Tuning the mean nearest-neighbour distance of HfTaSe2S2 (single layer) through the biaxial strain in its plane

Target: a mean nearest-neighbour distance of 2.553 Å for HfTaSe2S2 (single layer), within 0.003 Å. The biaxial strain in its plane is varied in r2SCAN runs with GPAW. The only available settings are 0, +1.2, +2.4 and +4.8 %.

First run at 0 %: 2.530 Å.

The value so far is too low. Since stretching a crystal usually moves its atoms apart, the next run uses +2.4 %, which gives 2.547 Å.

The last step went the right way but not far enough, so the next run goes further, to +4.8 %: 2.563 Å.

The results for +2.4 % and +4.8 % lie on either side of the target 2.553 Å, but neither is within tolerance. The closest is +2.4 % at 2.547 Å. A straight line between the two results reaches the target at about +3.3 %.

In order of execution, the runs described above were:

<table>
<tr><th>strain (%)</th><th>mean nearest-neighbour distance (Å)</th></tr>
<tr><td>0</td><td>2.530</td></tr>
<tr><td>2.4</td><td>2.547</td></tr>
<tr><td>4.8</td><td>2.563</td></tr>
</table>